At what biaxial strain in the (0001) plane does the mean nearest-neighbour distance of Ni6Ge2P (P-62m) come to 2.2567 Å, within 0.0010 Å? I answered this with LDA calculations in SIESTA 5.4.2. Because the available runs cover just -1, 0, +1 and +2 %, the question can only be answered to the resolution of these settings.

A first run was made at +2 %, and the result is 2.2800 Å. It is known that stretching a crystal usually moves its atoms apart. As the result up to this point was too high, this pointed towards +1 %, which gave 2.2724 Å. A linear estimate from the last two runs puts the target at roughly -1.1 %, so the next run was at -1 %, the closest setting available. It gives 2.2567 Å. This is within the tolerance, so the search ended here.